Screening crystals of space group I-4 by minimum optical phonon frequency

The question is which of 11 crystals of space group I-4 has a minimum optical phonon frequency of 107 cm⁻¹, within 4 cm⁻¹. We calculate the minimum optical phonon frequency one candidate at a time with PET-OMAD-S in UPET.

Earlier calculations give the following mean nearest-neighbour distance for each candidate.

| candidate | mean nearest-neighbour distance (Å) |
|---|---|
| ZnAg2GeTe4 | 2.66 |
| LiIn2CuS4 | 2.35 |
| HfHg2Se4 | 2.56 |
| ZnCuAgGeS4 | 2.30 |
| AlPO4 | 1.57 |
| Ga2CdS4 | 2.32 |
| GaAuSiSe4 | 2.36 |
| ZnGa2S4 | 2.29 |
| SnSiO4 | 1.69 |
| Ag2SnPbTe4 | 2.81 |
| BPO4 | 1.48 |

The choice is guided by earlier results for crystals of space group I-4, where a larger mean nearest-neighbour distance usually came with a lower minimum optical phonon frequency.

Our first run is on Ga2CdS4, which gives 81 cm⁻¹.

The result is below target, so a smaller mean nearest-neighbour distance is called for. ZnCuAgGeS4 has 2.30 Å and comes out at 60 cm⁻¹.

ZnCuAgGeS4 moved us further from the target, contrary to the rule of thumb. So mean nearest-neighbour distance alone does not decide it, and we continue. Since the value is too low, we try SnSiO4, which has a smaller mean nearest-neighbour distance of 1.69 Å. Result: 132 cm⁻¹.

The result is above target, so a larger mean nearest-neighbour distance is called for. ZnGa2S4 has 2.29 Å and comes out at 105 cm⁻¹.

This is the crystal we were looking for, so the search stops after four runs.